Tuning the mean nearest-neighbour distance of Mg5Zn2O7 (R-3m) by changing the strain along [11-20] under uniaxial stress

We searched for the strain along [11-20] under uniaxial stress at which Mg5Zn2O7 (R-3m) had a mean nearest-neighbour distance of 2.0944 Å, allowing a deviation of 0.0020 Å. All runs used SevenNet-l3i5 in SevenNet 0.13.0. We restricted ourselves to 0, +1.5, +3 and +4.5 %, because no calculations could be carried out at any other setting.

The first run, at 0 %, gave 2.1309 Å. We had started at one end of the range, and the result there was already too high. Because no setting lay further out on that side, the search could only continue in the other direction. The next run used +3 % and returned 2.1073 Å. Using a linear estimate from the last two runs, we expected the target at about +4.6 %. The run at +4.5 %, the nearest available setting, gave 2.0952 Å. This was within the tolerance, so the search stopped here.